To establish the pressure that gives CrRuCN (P6_3mc) a volume per atom of 9.09 Å³, within 0.01 Å³, a series of r2SCAN calculations is run in VASP 6.6.1. Calculations are available only at 0, 2.5, 5 and 7.5 GPa.

At 0 GPa, the starting point, the calculation gives 9.18 Å³. The value obtained so far is too high. Since pressure lowers the volume per atom, the next setting is 2.5 GPa, which gives 9.10 Å³. This is within the tolerance of the target, and the search ends here.